**Which of the crystals that contain titanium has the maximum zone-centre phonon frequency without LO shift we want?**

The question is which of 11 crystals that contain titanium has a maximum zone-centre phonon frequency without LO shift of 719.8 cm⁻¹, to within 20.0 cm⁻¹. To answer it, we calculate the maximum zone-centre phonon frequency without LO shift candidate by candidate, using r2SCAN in the unnamed plane-wave code.

Earlier calculations give us the mean nearest-neighbour distance of every candidate, listed here:

| candidate | structure | mean nearest-neighbour distance (Å) |
|---|---|---|
| TiSn | NiAs type | 2.813 |
| CaTiO3 | P4mm | 1.976 |
| SrTi2PbO6 | Pmm2 | 2.018 |
| ZrTi2Pb3O9 | Cm | 2.006 |
| TiIr3 | I4/mmm | 2.728 |
| TiAlPt2 | P4mm | 2.583 |
| ZrHfTi2N4 | Pmmm | 2.196 |
| Ti3GeO8 | P312 | 1.774 |
| TiHgPt2 | Heusler | 2.782 |
| CaTi2PbO6 | P4mm | 1.985 |
| TiZnO3 | R-3 | 1.900 |

Earlier results tell us something useful about crystals that contain titanium: when the mean nearest-neighbour distance is larger, the maximum zone-centre phonon frequency without LO shift is mostly lower. This guides which candidate we pick. The first candidate is TiSn, which gives 261.0 cm⁻¹. Too low. So we look for a smaller mean nearest-neighbour distance and choose ZrHfTi2N4, at 2.196 Å. Its result is 617.4 cm⁻¹. With a straight line through the last two results, the target should be at a mean nearest-neighbour distance of about 2.019 Å. Nearest to that among the rest is SrTi2PbO6, at 2.018 Å, which gives 723.4 cm⁻¹. This crystal meets the target of 719.8 cm⁻¹, so no more candidates need to be checked. In total the search took three runs.